Target effective hole mass for AlInO3 (P6_3/mmc): a search over biaxial strain in the (0001) plane

Using VASP with LAK, the search determines the biaxial strain in the (0001) plane at which the effective hole mass of AlInO3 (P6_3/mmc) equals 1.592 mₑ, within a tolerance of 0.009 mₑ. The available settings are -1.5, -0.75, 0, +0.75 and +1.5 %, and runs at any other setting are not possible.

The first run, at 0 %, gives 1.534 mₑ. This is too low, and a single run does not show which way the setting should move, so a second run follows at +0.75 %. It gives 1.501 mₑ. From the last two points, a linear estimate places the target at roughly -1.32 %. The run at -1.5 %, the closest setting on offer, returns 1.656 mₑ. Following a straight line through the previous two runs, the target should lie near -0.57 %. The nearest setting that can be used is -0.75 %, and it yields 1.586 mₑ. Since the result falls inside the tolerance, the search is complete after four runs.